For MgGa2O4 (spinel) we search for the share of Ga replaced by In that gives a lattice parameter a of 8.4465 Å within 0.0300 Å. Each run is a SevenNet-l3i5 calculation in SevenNet. Calculations can be done at 0, 25, 50, 75 and 100 %, and at no other setting.

Our first setting is 25 %. It gives 8.6129 Å. Too high, but one point says nothing about the direction. A second run at 75 % gives 8.9192 Å. Wrong direction. So we turn around and try 0 %, which gives 8.4551 Å. That is within the tolerance, so the search ends here.